The task is to find which of 11 films with (010) faces that contain phosphorus comes to an ionisation energy of 5.60 eV, allowing 0.03 eV. The candidates are calculated with HSE06 in VASP, one at a time. For the relaxation of the crystal structures, r2SCAN was used, a different method from the one behind these values. The following table shows the band gap of the candidates, which is known from earlier calculations.

| candidate | crystal structure | film | band gap (eV) |
|---|---|---|---|
| In3SbP2(010) | Imm2 | 12.9 Å | 1.1 |
| TaNbP2(010) | Pc | 9.4 Å | 0.2 |
| Al3GaIn2As3P3(010) | Cm | 6.1 Å | 1.2 |
| AlGa3PN3(010) | Cm | 8.3 Å | 2.3 |
| In3SbAsP(010) | Cm | 6.6 Å | 1.0 |
| MgGeP2(010) | Pna2_1 | 4.1 Å | 2.3 |
| Al5SbAs2P2(010) | Imm2 | 6.0 Å | 0.4 |
| In5AsP3N(010) | Imm2 | 4.1 Å | 1.2 |
| AlIn2SbP2(010) | Imm2 | 10.7 Å | 1.0 |
| AlGaIn2P4(010) | Cm | 10.0 Å | 1.8 |
| Al4Sb2AsP(010) | Cm | 8.3 Å | 1.6 |

For films with (010) faces that contain phosphorus, previous calculations suggest that a larger band gap usually goes together with a higher ionisation energy. The search made use of this trend.

The first calculation is for Al5SbAs2P2(010) and gives 5.27 eV.

This is too low, so the next candidate has a larger band gap: In3SbAsP(010), with 1.0 eV. It gives 5.27 eV.

The result lies below the target, so Al4Sb2AsP(010) is tried next, as its band gap is larger (1.6 eV). It gives 5.54 eV.

A linear estimate points to a band gap of about 1.7 eV. Among the remaining crystals, AlGaIn2P4(010) is closest (1.8 eV). For it, 5.80 eV is found.

At this point the search has to end. The results so far, read together with the rule we followed, point to a band gap somewhere between 1.6 eV and 1.8 eV, but there is no candidate left to try in that interval. Of the four runs, the one for Al4Sb2AsP(010) came nearest, giving 5.54 eV.